Aim: find which of 11 films that contain osmium reaches a work function of 5.238 eV, give or take 0.070 eV. Method PBEsol, program VASP, one crystal at a time. I collect the mean nearest-neighbour distance of each candidate from earlier calculations in the table below.

| candidate | crystal structure | film | mean nearest-neighbour distance (Å) |
|---|---|---|---|
| HfOs(110) | CsCl type | 6.8 Å | 2.74 |
| LiOsO3(11-20) | R3c | 7.6 Å | 1.87 |
| ZrOs2(10-10) | P6_3/mmc | 13.4 Å | 2.65 |
| OsSnS(100) | Pmn2_1 | 4.6 Å | 2.38 |
| Al4RuOs(100) | C2/m | 16.7 Å | 2.58 |
| OsSe2(010) | Pnnm | 14.9 Å | 2.42 |
| OsSi(001) | P2_13 | 9.5 Å | 2.37 |
| YOs2(10-10) | P6_3/mmc | 4.5 Å | 2.65 |
| TaAlOs2(110) | Heusler | 6.5 Å | 2.61 |
| Os3Sb4P2(100) | – | 9 Å, P at the surface | 2.42 |
| OsSbS(001) | P2_1/c | 5.8 Å | 2.36 |

Earlier results for films that contain osmium show that those with a larger mean nearest-neighbour distance mostly have a smaller work function. I use this to choose the next candidate.

Run 1 is Al4RuOs(100), giving 3.082 eV. That is below the target. I move to a smaller mean nearest-neighbour distance and take LiOsO3(11-20) (1.87 Å), which gives 5.284 eV. This is the crystal sought. Search finished after two runs.